A wanted maximum zone-centre phonon frequency without LO shift sought among crystals of space group Cm

A maximum zone-centre phonon frequency without LO shift of 434.6 cm⁻¹, to within 20.0 cm⁻¹, is the aim of a search among 11 crystals of space group Cm. Candidates are calculated one at a time with PET-OMat-S in UPET. Earlier calculations give the following values of the mean nearest-neighbour distance for the candidates.

| candidate | mean nearest-neighbour distance (Å) |
|---|---|
| Sc2Sn2Se5 | 2.73 |
| Sc4Ga3N7 | 2.14 |
| BeCdSeS | 2.27 |
| Sc4In3N7 | 2.26 |
| Al5Cu4Au | 2.48 |
| Si2Ge3Sn | 2.45 |
| Ni2SbAs | 2.47 |
| Ta2VW3C6 | 2.20 |
| Y2Sc3InAs6 | 2.79 |
| Sc4Al3N7 | 2.09 |
| Al2In4Sb3As3 | 2.66 |

Earlier results for crystals of space group Cm show that a larger mean nearest-neighbour distance mostly goes with a lower maximum zone-centre phonon frequency without LO shift. This is used to guide the choice.

For Sc2Sn2Se5, taken first, the maximum zone-centre phonon frequency without LO shift is found to be 230.5 cm⁻¹.

This is too low, so a crystal with a smaller mean nearest-neighbour distance is taken next: Si2Ge3Sn, with 2.45 Å. It gives 442.9 cm⁻¹.

This crystal matches the target of 434.6 cm⁻¹, and the search is stopped.